We look for the crystal among 9 crystals that contain magnesium whose elastic constant C33 is 211.8 GPa, within 7.0 GPa, and calculate the elastic constant C33 of one candidate at a time with PBE in the unnamed code. The following table reports the formation energy of each candidate as known from earlier calculations.

| candidate | formation energy (eV/atom) |
|---|---|
| MgHfAl2O6 (P4/mmm) | -2.610 |
| MgGa2Sb2 (R-3m) | -0.143 |
| MgZn2S3 (P3m1) | -1.013 |
| MgCuP (P-62m) | -0.440 |
| Mg2SiSnO6 (R3) | -2.335 |
| Na4MgTe2Cl2 (I4/mmm) | -1.189 |
| MgPb2Te2Se (P-3m1) | -0.592 |
| Mg6Zn2AlN (P4/mmm) | 0.199 |
| MgZn2O3 (P3m1) | -1.823 |

For crystals that contain magnesium, earlier results link a higher formation energy to a lower elastic constant C33 in most cases, and the search relies on this link.

1. The search starts with MgHfAl2O6, whose elastic constant C33 comes out at 349.9 GPa.
2. That is too high, so the next candidate has a higher formation energy: Na4MgTe2Cl2, at -1.189 eV/atom. It gives 28.9 GPa.
3. The last two results, joined by a straight line, reach the target at a formation energy of about -1.999 eV/atom. Next comes MgZn2O3, the closest left at -1.823 eV/atom, which gives 213.8 GPa.

This matches the target of 211.8 GPa, and the search stops after three runs.